A search was made for the biaxial strain in the (0001) plane that brought the volume per atom of Ge (P6_3/mmc) to 24.0 Å³, within 0.1 Å³, using calculations with PET-MAD-S 1.6 in UPET. No settings other than -2.4, -1.2, 0, +1.2 and +2.4 % could be used for the runs.

A first calculation was carried out at 0 % and gave 23.0 Å³. The current value was too low, and because stretching a crystal usually gives it more volume, the search turned to the side this implied. At +1.2 % the result was 23.5 Å³. A straight line through the last two results reached the target at about +2.4 %. The nearest available setting was +2.4 %, which gave 24.0 Å³. With 24.0 Å³ at +2.4 %, the target of 24.0 Å³ was met. In total, three runs were made.